The question is at which share of O replaced by F the maximum gap near the Fermi level of SnO2 (Pbcn) reaches 1.353 eV, within 0.100 eV. Calculations with r2SCAN in the unnamed plane-wave code answer it. Calculations are available only at 0, 3.12, 6.25 and 12.5 %.

We begin with a run at 3.12 %. This gives 1.798 eV. The value so far is too high. The direction of change is not yet known. A run at 12.5 % is made to find it. It gives 1.051 eV. A linear estimate from the last two runs puts the target near 8.7 %. The closest setting that can be used is 6.25 %. The run there gives 1.535 eV. Settings 6.25 % and 12.5 % sit next to each other in the range. Their results bracket the target of 1.353 eV. Yet both are outside the tolerance. We report 6.25 % as the closest, with 1.535 eV. A linear estimate between them gives about 8.6 %.

The table below lists all runs described above, in the order in which they were made.

```
share replaced (%),max. gap near the Fermi level (eV)
3.12,1.798
12.5,1.051
6.25,1.535
```